For AgCl (rock salt), the pressure is to be found at which the density comes to 5.756 g/cm³, with a tolerance of 0.040 g/cm³. The runs are done with PBE in SIESTA. No settings other than 0, 2, 4, 6 and 8 GPa are accessible for the runs.

A starting run at 0 GPa yields 5.360 g/cm³.

It is known that pressure raises the density. With the current value too low, the search was therefore moved to 4 GPa, which gave 5.784 g/cm³.

This result is accepted, as it falls within the tolerance of the target. The search required two runs.

An exact 5.756 g/cm³ would be expected at about 3.74 GPa, as interpolated between the runs.